**Matching a target volume per atom among crystals of 5 elements**

The question is which of 12 crystals of 5 elements has a volume per atom of 12.4 Å³, to within 0.6 Å³. We answer it with PET-OMat-S calculations in UPET, one candidate at a time.

We list the known mean atomic mass of all candidates below.

```
candidate        structure  mean atomic mass (u)
Al5In3Sb4As2P2          Cm                  73.6
Zn4Cd4TeSeS6          Fmm2                  69.4
SrFeReAsO6              R3                  50.1
Zn2Be2Te2SeS          P3m1                  64.4
Al2InB3Sb3As3           Cm                  65.9
Mg2Zn2TeSeS2            P1                  56.3
Mg4ZrSi2SnN8            P1                  29.7
AlIn3B2Sb3P3          P31m                  70.9
AlGa2BP2N2              Pm                  33.4
SrMnFeBiO6              R3                  50.3
NiPd2PtSiGe3            Pm                  89.1
Al2Ga6In4Sb9As3         Cm                  93.8
```

We rely on earlier results for crystals of 5 elements, in which a higher mean atomic mass mostly accompanies a larger volume per atom, to select among the candidates.

The search begins with Al2InB3Sb3As3, which yields 22.0 Å³. Being above the target, this points to a crystal with a lower mean atomic mass, and AlGa2BP2N2, at 33.4 u, yields 13.8 Å³. This is too high, so we turn to a crystal with a lower mean atomic mass: Mg4ZrSi2SnN8, with 29.7 u, gives 12.6 Å³. This crystal is the one sought, and the search ends.